This section finds the biaxial strain in the (100) plane at which the minimum direct gap of W4Se5S3 (Cm) comes to 1.06 eV, within 0.01 eV, using calculations with PBE+D3(BJ) in the unnamed code. Calculations are available only at -3.6, -2.4, -1.2 and 0 %.

The calculation at -1.2 %, the first in the series, gives 1.21 eV. Too high so far. A second run at -3.6 % is needed to see which way to go, and it gives 1.06 eV. The result is within the tolerance, and with that the search is complete after two runs.